Search among crystals with the zinc-blende structure for a given transverse speed of sound

This section looks among 9 crystals with the zinc-blende structure for one whose transverse speed of sound lies within 0.1 km/s of 0.4 km/s. Each candidate was calculated in turn with PET-OMAD-S in UPET.

The search draws on the known mean atomic mass of each candidate, given in this table.

```
candidate  mean atomic mass (u)
TiN                          31
BAs                          43
GaP                          50
BeSe                         44
TiC                          30
ZnO                          41
PtGe                        134
BP                           21
AlSb                         74
```

Among crystals with the zinc-blende structure, a higher mean atomic mass has mostly gone with a lower transverse speed of sound in earlier results. This guided the choice of candidates. A first calculation for BeSe gave 3.4 km/s. As the result was above the target, the next candidate needed a higher mean atomic mass. PtGe, with 134 u, gave 0.4 km/s. With this result inside the tolerance, this crystal is the one sought, found after two runs.